### The biaxial strain in the (001) plane needed for a given band gap of SiGe5N8 (F-43m)

The question here is at which biaxial strain in the (001) plane the band gap of SiGe5N8 (F-43m) reaches 1.72 eV, within 0.01 eV. Calculations with PBE in GPAW answer it. Since the calculations can only be done at -3, -2, -1 and 0 %, the question really comes down to which of these settings gets closest.

At 0 %, the starting point, the result is 1.92 eV. Starting at an extreme setting has a useful consequence here: the value was too high, so every remaining candidate lies on the same side. The next run used -2 % and returned 1.79 eV. If the value changed linearly, the target would be reached near -3.1 %. So the next run is at -3 %, the nearest setting available, giving 1.72 eV. That is close enough to 1.72 eV, so no further runs were needed.